The task is to determine the strain along [100] under uniaxial stress that brings the volume per atom of LaAl2BiO6 (I-42m) to 11.12 Å³ ± 0.01 Å³, by calculations with PET-OMat-S in UPET. No setting other than -0.75, 0, +0.75 and +1.5 % is available for a run.

Starting at -0.75 %, the calculation returns 11.01 Å³. The value so far is too low. Since stretching a crystal usually gives it more volume, the next setting is +0.75 %. It gives 11.10 Å³.

Since the last change fell short of the target, the search goes further, to +1.5 %. It yields 11.15 Å³. The search ends without a match. Settings +0.75 % and +1.5 % are neighbours, and their results bracket the target of 11.12 Å³. Neither is within the tolerance. The nearest result is 11.10 Å³, from +0.75 %. Linear interpolation places the target at about +1.05 %.